Calculations with PBEsol in VASP are used to find the strain along [001] under uniaxial stress at which Nb2O5 (Cmmm) has a mean nearest-neighbour distance of 1.9241 Å, to within 0.0007 Å. Calculations are available for -1, 0, +1 and +2 % only.

Starting at +1 %, a value of 1.9337 Å is obtained. So far the value is too high. -1 % is tried next, since stretching a crystal usually moves its atoms apart. It gives 1.9246 Å. With this, the tolerance is satisfied. In total, two runs were made.